## Picking one of the crystals that contain niobium by its entropy at 298 K

The task is to find which of 10 crystals that contain niobium has an entropy at 298 K of 22 J/(K·mol of atoms), within 1 J/(K·mol of atoms). The entropy at 298 K is calculated one candidate at a time with PET-OMAD-S in UPET.

Previous calculations provide the volume per atom of all candidates, as follows:

```
candidate,structure,volume per atom (Å³)
NbSi2,P6_422,14.4
NbV3Fe4Sb4,P-43m,16.0
Nb7Au,Im-3m,17.4
NbMo3,Cmmm,15.8
Hf3NbB8,P6/mmm,9.6
LiNbO3,R3c,10.5
TiNbMo2,Heusler,15.8
NbSiC2,P-4m2,12.2
NbIr,P4/mmm,15.6
Nb3Mo,Fm-3m,16.9
```

The choice is guided by earlier results for crystals that contain niobium: in those, a larger volume per atom mostly came with a higher entropy at 298 K.

The search begins with Nb3Mo. Its entropy at 298 K is 34 J/(K·mol of atoms).

The result is above the target. I therefore moved to a crystal with a smaller volume per atom, namely NbSiC2 (12.2 Å³), which gives 16 J/(K·mol of atoms).

A linear estimate from the last two runs gives a volume per atom of roughly 13.8 Å³. The nearest crystal still available is NbSi2 (14.4 Å³), with a result of 22 J/(K·mol of atoms).

This crystal is the answer, since its result is within the tolerance of the target.